**Finding a crystal with a chosen effective hole mass among crystals of three elements**

Target: effective hole mass of 0.367 mₑ ± 0.010 mₑ among 11 crystals of three elements. Candidates are calculated one by one with LDA+SOC in GPAW 26.7.0. The calculations used structures previously relaxed with PBEsol. The candidates and their band gaps, as found in earlier calculations, are as follows.

| candidate | structure | band gap (eV) |
|---|---|---|
| AlGa2P3 | P3m1 | 1.43 |
| Mg3Te2S | P3m1 | 1.18 |
| GaInTe5 | I-4 | 0.67 |
| Al4As3P | Amm2 | 1.11 |
| Ga3AsP2 | P3m1 | 1.03 |
| ZrTiS4 | I-4 | 1.45 |
| RbAu3Se2 | P-3m1 | 0.82 |
| Ga2BP3 | P3m1 | 0.71 |
| Zn3TeSe2 | I-4m2 | 0.62 |
| Mg3TeSe2 | I-4m2 | 1.66 |
| GaAlP2 | P-4m2 | 1.43 |

In earlier results for crystals of three elements, band gap and effective hole mass mostly rise together: a larger band gap goes with a larger effective hole mass. The next candidate is chosen on that basis.

Starting with GaInTe5: 0.308 mₑ. Too low, so a crystal with a larger band gap is next: Ga2BP3 (band gap 0.71 eV). It gives 0.239 mₑ. The rule of thumb fails for Ga2BP3: its result moved away from the target. So band gap is not the only factor. The search goes on. To bring the value up, RbAu3Se2 is chosen for its larger band gap (0.82 eV). Result: 0.361 mₑ. This crystal meets the target within the tolerance. The search stops here.